Searching crystals of space group Cmmm for a wanted density

Which of 8 crystals of space group Cmmm has a density of 2.5 g/cm³, within 0.1 g/cm³? We calculate the density with PBE+D3(BJ) in VASP, one candidate at a time.

Each candidate has a known mean atomic mass, as follows:

```
candidate	mean atomic mass (u)
CaSe	60
KGe2	61
WC	98
Ge	73
NaI	75
WBr2Cl2	83
C3O	13
Te	128
```

Earlier results for crystals of space group Cmmm give a useful rule. A higher mean atomic mass mostly comes with a higher density. So the mean atomic mass guides the choice.

For WC, the first candidate, the density is 14.3 g/cm³. Too high. We move to a lower mean atomic mass and pick C3O, whose mean atomic mass is 13 u. This gives 2.5 g/cm³. The result is within the tolerance of the target. We have found the crystal.